Search for a given formation energy among crystals that contain magnesium

Which of 11 crystals that contain magnesium has a formation energy of -2.96 eV/atom, within 0.09 eV/atom? Candidates are calculated one after another with r2SCAN in VASP.

Earlier calculations give the mean nearest-neighbour distance of each candidate, as listed below.

```
candidate    structure  mean nearest-neighbour distance (Å)
Mg4ZnHgO6        P-3m1                                2.133
Mg2Zn5CdO8          Cm                                1.982
MgMn6Ge5Sn       P-6m2                                2.576
MgSnPbTe3         P3m1                                3.105
MgZnCd2S4          R3m                                2.429
Cs2Mg2SbP         P4mm                                3.076
Mg6Te4SeS         C222                                2.649
Mg14AlSb         P-6m2                                3.090
Mg3P        Cu3Au type                                2.975
LaMgTiO4          I4mm                                1.924
MgBe4Au3            R3                                2.418
```

For crystals that contain magnesium, earlier results show that the formation energy is mostly higher where the mean nearest-neighbour distance is larger. This rule guides which candidate comes next. Starting with Cs2Mg2SbP gives -0.73 eV/atom. Too high a value calls for a smaller mean nearest-neighbour distance. The candidate Mg4ZnHgO6, with 2.133 Å, is calculated next and gives -2.28 eV/atom. With the result too high, LaMgTiO4 is chosen for its smaller mean nearest-neighbour distance of 1.924 Å. It returns -2.94 eV/atom. After three runs, LaMgTiO4 is found to meet the target with a result of -2.94 eV/atom.